This search seeks the strain along [1-100] under uniaxial stress for which the mean nearest-neighbour distance of SiGe (wurtzite) equals 2.3810 Å within 0.0010 Å. All runs are PET-MAD-S 1.6 calculations in UPET 0.3.1. Only the settings -2, -1, 0, +1 and +2 % are available for calculation.

At 0 %, the first run yields 2.4021 Å.

The last result was too high. The relevant physical fact is that stretching a crystal usually moves its atoms apart. Accordingly, -1 % was chosen next. This run gave 2.3914 Å.

A linear estimate from the last two runs places the target near -2.0 %. The run at -2 %, the nearest available setting, gives 2.3813 Å.

This result matches the target of 2.3810 Å within the tolerance. The search ends here, after three runs.

The table below lists all runs described above in the order in which they were made.

| strain (%) | mean nearest-neighbour distance (Å) |
|---|---|
| 0 | 2.4021 |
| -1 | 2.3914 |
| -2 | 2.3813 |